Which of 11 crystals of four elements has an effective hole mass of 0.466 mₑ, within 0.080 mₑ? To find out, we calculate the effective hole mass with PBEsol in VASP for one candidate after another. The table below lists the band gap of each candidate, taken from earlier calculations.

| candidate | structure | band gap (eV) |
|---|---|---|
| ZnCd3TeSe3 | Amm2 | 0.523 |
| CsRbTl2Cl6 | F-43m | 0.692 |
| Ba3SrSn4O8 | P1 | 1.463 |
| BaHfAl2O6 | P2_1/m | 2.247 |
| NbVMoO8 | Cm | 1.013 |
| KNa2LiO2 | I4mm | 1.692 |
| Al3Ga4As6P | I-4m2 | 1.013 |
| AlCd2AgS4 | Pmn2_1 | 1.403 |
| YScAl2N4 | C2/m | 0.654 |
| KTi2BiO6 | Pmm2 | 2.574 |
| BeCd2Te2S | I-4m2 | 0.932 |

Among crystals of four elements, a larger band gap has mostly gone with a larger effective hole mass in earlier results. We use this to pick the next candidate. The search begins with NbVMoO8, and the result is 2.096 mₑ. The result lies above the target, so the search moves to a smaller band gap. YScAl2N4, at 0.654 eV, gives 0.464 mₑ. This crystal is the one the search was for. It took two runs to find it.